I looked for a crystal with a band gap of 1.080 eV, within 0.070 eV, among 12 crystals that contain oxygen, working through them one at a time with BLYP+U in VASP. The geometries come from an earlier relaxation with PBEsol, not from these calculations. The mean atomic mass, which did not need calculating, is given for each candidate in the table below.

| candidate | structure | mean atomic mass (u) |
|---|---|---|
| VMnCuO4 | Cmcm | 33.3 |
| GaIn3Cu4O8 | P-3m1 | 49.8 |
| Ba2FeTeO6 | P4/mmm | 55.4 |
| Li2Mn3CoO8 | R3m | 26.1 |
| Al3GaCu4O8 | P-3m1 | 33.3 |
| NaCuO | I4/mmm | 34.2 |
| MnO | Cmc2_1 | 35.5 |
| CuO | P4_2/mmc | 39.8 |
| LiCuO | I4/mmm | 28.8 |
| Ba2FeTeO6 | Fm-3m | 55.4 |
| Sc3GaCu4O8 | P-3m1 | 36.7 |
| KCuO | I4/mmm | 39.5 |

In earlier results for crystals that contain oxygen, the ones with a higher mean atomic mass mostly have a smaller band gap, so I picked candidates with that in mind.

For Ba2FeTeO6 (P4/mmm), the first one I calculated, the result was 0.000 eV. That is too low, so next I took a crystal with a lower mean atomic mass: CuO, whose mean atomic mass is 39.8 u. It gave 0.000 eV. The value fell short, so I went on to Li2Mn3CoO8, whose mean atomic mass of 26.1 u is lower. It came out at 1.069 eV. This is therefore the crystal the search was meant to find, reached after three runs.